Which of 11 crystals of three elements reaches a volume per atom of 14.0 Å³, within 0.4 Å³? To answer this, I computed the volume per atom of one candidate at a time with B3PW91 in VASP. For all candidates the mean atomic mass is available beforehand. I list it in the following table.

| candidate | structure | mean atomic mass (u) |
|---|---|---|
| MgHfN2 | R-3m | 57.70 |
| YAgO2 | R-3m | 57.19 |
| Al3InO4 | Amm2 | 32.47 |
| BaSiO3 | cubic perovskite | 42.68 |
| SrSiO3 | cubic perovskite | 32.74 |
| ScAgO2 | R-3m | 46.21 |
| Mg2PbS3 | P-3m1 | 58.66 |
| MgZrN2 | R-3m | 35.89 |
| LaSO | Cmce | 62.32 |
| MgTiN2 | R-3m | 25.05 |
| Cd2PbS3 | P-3m1 | 88.03 |

The choice of candidates was guided by earlier results for crystals of three elements, in which a higher mean atomic mass was mostly accompanied by a larger volume per atom.

My first calculation was for LaSO, giving 19.5 Å³.

This is too high, so I turned to a crystal with a lower mean atomic mass: BaSiO3, whose mean atomic mass is 42.68 u. It gave 10.9 Å³.

Drawing a straight line through the two most recent points, I expect the target at a mean atomic mass of roughly 49.76 u. I therefore calculated ScAgO2, whose mean atomic mass of 46.21 u is the closest left, and obtained 14.0 Å³.

This agrees with 14.0 Å³ within the tolerance, so no further candidates needed to be examined.